The biaxial strain in the (10-10) plane at which the volume per atom of La2Al3Ga3Pd4 (P6/mmm) reaches 18.25 Å³, within 0.03 Å³, was determined from PBEsol calculations performed with VASP 6.6.1. Runs can be performed only at the settings -1, 0, +1 and +2 %, and no intermediate values are accessible.

At 0 %, a value of 18.05 Å³ was obtained. The value obtained so far was too low. Since stretching a crystal usually gives it more volume, the search moved to +2 %, which gave 18.47 Å³.

A linear estimate from the previous two runs suggests +1.0 %. Accordingly, +1 % was chosen as the nearest available setting, yielding 18.26 Å³. Agreement within the tolerance was thereby reached after three runs, and the search was ended.